The longitudinal speed of sound is to be calculated with r2SCAN in the unnamed code, one crystal at a time, until one of 12 crystals of three elements is found with a value of 7.63 km/s, within 0.20 km/s.

Before the search starts, the mean nearest-neighbour distance of the candidates is already available from earlier calculations. The values are collected here.

| candidate | structure | mean nearest-neighbour distance (Å) |
|---|---|---|
| GePb2C | P-4m2 | 2.469 |
| ZrAu7Pt | Imm2 | 2.809 |
| NiPtW2 | Pmmm | 2.608 |
| TaMoC2 | Pmm2 | 2.215 |
| ScNbO4 | P2/c | 1.942 |
| YAlN2 | P4/mmm | 2.283 |
| V2FeMo | Heusler | 2.556 |
| AgPO3 | Fd-3m | 1.853 |
| AuPS4 | I-4 | 2.113 |
| InAuPd2 | P-3m1 | 2.747 |
| ThWB4 | Cmmm | 2.060 |
| WMoC | Pmn2_1 | 2.105 |

The choice of candidates is guided by a trend seen in earlier results for crystals of three elements: where the mean nearest-neighbour distance is larger, the longitudinal speed of sound is mostly lower.

Starting with InAuPd2, the calculated longitudinal speed of sound is 3.56 km/s.

Because the last result falls short of the target, AuPS4 is taken next for its smaller mean nearest-neighbour distance of 2.113 Å. Its result is 3.19 km/s.

The rule of thumb fails for AuPS4, whose result moved away from the target. The mean nearest-neighbour distance is not all that counts, and further candidates are tried. Because the last result falls short of the target, AgPO3 is taken next for its smaller mean nearest-neighbour distance of 1.853 Å. Its result is 7.61 km/s.

The result matches the target of 7.63 km/s within the tolerance, and this crystal is the one sought. The search ends after three runs.